### Screening point defects in crystals that contain lithium by maximum gap near the Fermi level

Calculations with r2SCAN+D3(BJ)-ATM, run in the unnamed code, are used here to find which of 8 point defects in crystals that contain lithium has a maximum gap near the Fermi level of 2.16 eV, within a tolerance of 0.10 eV, testing one candidate at a time. Earlier calculations already provide the distance to the site's neighbours of each candidate, as listed below.

| candidate | crystal structure | defect | mean distance to neighbours (Å) |
|---|---|---|---|
| LiZrAlPd | F-43m | Na-doped, cell of 32 atoms | 2.7969 |
| LiNb3O8 | Cmcm | Zn-doped, cell of 48 atoms | 1.8562 |
| Li2CdGeSe4 | I-42m | Zn-doped, cell of 40 atoms | 2.4810 |
| Li3P | P6_3/mmc | 12.5% Ge, +2% biaxial strain in the (0001) plane | 2.6953 |
| LiCl | rock salt | Ag-doped, cell of 54 atoms | 2.6720 |
| LiTaO3 | R3c | Au-doped, cell of 70 atoms | 1.9948 |
| LiNbO2 | P6_3/mmc | N-doped, cell of 32 atoms | 2.0895 |
| LiNbO3 | R-3 | Sn-doped, cell of 40 atoms | 2.0682 |

For point defects in crystals that contain lithium, earlier results suggest a useful rule: where the distance to the site's neighbours is larger, the maximum gap near the Fermi level is mostly smaller. This helps decide which candidate to try.

1. We start with Na-doped LiZrAlPd. Its maximum gap near the Fermi level is 0.89 eV.
2. The result is below the target. Turning to a crystal with a smaller distance to the site's neighbours, we pick Zn-doped Li2CdGeSe4 (2.4810 Å) and get 1.90 eV.
3. Since the value falls short, the search moves to N-doped LiNbO2, whose distance to the site's neighbours of 2.0895 Å is smaller. It gives 1.40 eV.
4. The result for N-doped LiNbO2 moved away from the target, against the rule of thumb, so the distance to the site's neighbours is not all that counts. The search goes on. To bring the value up toward the target, we take Au-doped LiTaO3, with a smaller distance to the site's neighbours of 1.9948 Å. Its result is 2.22 eV.

With this, the target of 2.16 eV is met within the tolerance, and the search among the crystals is over.